The task is to find the biaxial strain in the (100) plane at which the density of Mg2SiSnAs4 (I-4) reaches 4.11 g/cm³, to within 0.01 g/cm³. Calculations with PET-MAD-S 1.6 in UPET are used to answer it. For this study, calculations are possible at -2, -1, 0, +1 and +2 % and at no other setting.

The first run, at +1 %, gives 3.98 g/cm³. The result stands too low, and stretching a crystal usually lowers its density. On that basis −1 % is chosen next and gives 4.06 g/cm³. A straight line through the last two runs reaches the target at about −2.3 %. The nearest available setting is −2 %, which gives 4.10 g/cm³. The value falls within tolerance, which concludes the search after three runs.

All calculations referred to above are set out below in the order performed.

```
strain (%)  density (g/cm³)
1                      3.98
−1                     4.06
−2                     4.10
```